## Which of the crystals of four elements reaches the wanted effective electron mass

Out of 12 crystals of four elements, one with an effective electron mass of 0.407 mₑ is sought, within 0.030 mₑ. Each candidate is calculated in turn with LDA in SIESTA. Relaxation of the structures was done earlier, using PBE. Known values of the minimum direct gap, from earlier calculations, are listed for each candidate below.

| candidate | minimum direct gap (eV) |
|---|---|
| BaCaCl2F2 (R-3m) | 3.0 |
| Ga3In3WO12 (R3) | 2.0 |
| Li2TaAsO6 (R3) | 3.0 |
| YScAl2N4 (Pmm2) | 0.8 |
| AlInB2N4 (R3m) | 1.0 |
| Sc2InBN4 (I-4m2) | 0.6 |
| Ba2ZrTiO6 (P4/mmm) | 2.2 |
| Na2TaAsO6 (R-3) | 2.2 |
| ZrTiPb2O6 (Amm2) | 2.2 |
| Pb8Te3Se4S (P3m1) | 0.9 |
| LiPC2O6 (R32) | 2.7 |
| Mg2Cd3HgTe6 (Cm) | 0.7 |

Earlier results for crystals of four elements show that those with a larger minimum direct gap mostly have a larger effective electron mass. This guides the choice of the next candidate.

For a start, YScAl2N4 is taken. Its effective electron mass is 0.346 mₑ.

The value lies below the target, so the next candidate needs a larger minimum direct gap. Pb8Te3Se4S, with 0.9 eV, gives 0.406 mₑ.

This crystal is the one that was looked for, and the search ends after two runs.